The task is to find, among 13 point defects in crystals that contain silver, one whose gap between filled and empty levels equals 0.72 eV within 0.06 eV. Calculations with r2SCAN+D3(BJ) in the unnamed plane-wave code are done one candidate at a time. The table below gives the distance to the site's neighbours of each candidate, taken from earlier calculations.

| candidate | crystal structure | defect | mean distance to neighbours (Å) |
|---|---|---|---|
| CsAgC2 | P4_2/mmc | As-doped, cell of 32 atoms | 1.734 |
| In2Ag2Se3S | C2 | Cl-doped, cell of 32 atoms | 2.795 |
| Ag2BiO3 | Pc | Hg-doped, cell of 24 atoms | 2.031 |
| BeAg2SiS4 | I-4 | Ga-doped, cell of 40 atoms | 2.263 |
| GaAgBrN | R3m | Ge-doped, cell of 28 atoms | 1.904 |
| AgBC4N4 | P-43m | As-doped, cell of 40 atoms | 1.645 |
| ZnCuAgSnTe4 | I-4 | Bi-doped, cell of 32 atoms | 2.971 |
| MgInAg2F7 | Imma | Tl-doped, cell of 44 atoms | 2.171 |
| GaInCuAgSe4 | I-4 | Tl-doped, cell of 32 atoms | 2.688 |
| AgNO2 | Imm2 | C-doped, cell of 32 atoms | 1.235 |
| AgBiP2Se6 | R-3 | Te-doped, cell of 40 atoms | 2.440 |
| AgSbO3 | Fd-3m | P-doped, cell of 40 atoms | 1.726 |
| VAg3Te4 | P-43m | Pt-doped, cell of 32 atoms | 2.585 |

Earlier results for point defects in crystals that contain silver show a pattern. Those with a larger distance to the site's neighbours mostly have a smaller gap between filled and empty levels. This guides the choice of candidates.

We begin with Ga-doped BeAg2SiS4. The result is 0.00 eV. Too low. We move to a smaller distance to the site's neighbours and select Ge-doped GaAgBrN, with 1.904 Å. There the value is 0.00 eV. The result lies below the target. We therefore turn to a crystal with a smaller distance to the site's neighbours: As-doped AgBC4N4, at 1.645 Å. Its value is 3.76 eV. Drawing a straight line through the last two points, we expect the target at a distance to the site's neighbours of roughly 1.854 Å. We take As-doped CsAgC2 (1.734 Å), the nearest remaining. The result is 0.32 eV. This is too low. The next candidate should have a smaller distance to the site's neighbours. We take P-doped AgSbO3, with a distance to the site's neighbours of 1.726 Å. It gives 0.74 eV. This crystal meets the requirement, and the search ends.